Which of 10 crystals that contain iodine has a formation energy of −0.832 eV/atom, within 0.040 eV/atom? To answer this, the formation energy was calculated for one candidate at a time with rVV10 in the unnamed code.

From earlier calculations, the mean nearest-neighbour distance is already known for every candidate. These values are collected below.

```json
[
  {"candidate": "Pb3I5Br", "structure": "P3m1", "mean nearest-neighbour distance (Å)": 3.236},
  {"candidate": "LuPbAsI2", "structure": "P-6m2", "mean nearest-neighbour distance (Å)": 3.067},
  {"candidate": "PdIClO8", "structure": "R3", "mean nearest-neighbour distance (Å)": 1.709},
  {"candidate": "SnI2", "structure": "R-3m", "mean nearest-neighbour distance (Å)": 3.234},
  {"candidate": "ZnH10C10I4N2", "structure": "P2_1/c", "mean nearest-neighbour distance (Å)": 1.387},
  {"candidate": "NiIClO8", "structure": "R3", "mean nearest-neighbour distance (Å)": 1.679},
  {"candidate": "PtIClO8", "structure": "R3", "mean nearest-neighbour distance (Å)": 1.714},
  {"candidate": "SiSI2", "structure": "C2/m", "mean nearest-neighbour distance (Å)": 2.442},
  {"candidate": "TiFeI6", "structure": "R3", "mean nearest-neighbour distance (Å)": 2.791},
  {"candidate": "Ga2AsI", "structure": "P3m1", "mean nearest-neighbour distance (Å)": 2.692}
]
```

Among crystals that contain iodine, a larger mean nearest-neighbour distance has mostly gone with a lower formation energy in earlier results, and the choice of candidates follows this trend.

For NiIClO8, the first candidate, the result is −0.162 eV/atom.

Too high. A crystal with a larger mean nearest-neighbour distance is chosen, TiFeI6 (2.791 Å), and gives −0.854 eV/atom.

This crystal is therefore the one sought, and the search ends here.